GeSn2Te2Se (P-3m1): adjusting biaxial strain in the (0001) plane to reach a set strain normal to the plane

To find the biaxial strain in the (0001) plane at which the strain normal to the plane of GeSn2Te2Se (P-3m1) comes to 0.85 % within 0.20 %, we ran PET-OMAD-S calculations in UPET. Only the settings -1.6, -0.8, +0.8 and +1.6 % were available for the runs.

The search began at -1.6 %. The result was 1.87 %. Because a crystal that is stretched in a plane usually gets thinner across it and the last result was too high, the next setting followed directly: +0.8 %. Its run gave -1.00 %. Following a straight line through the last two points, the target should be reached near -0.75 %. We used -0.8 %, the nearest available setting, and obtained 0.96 %. With that, the target was met and the search was closed.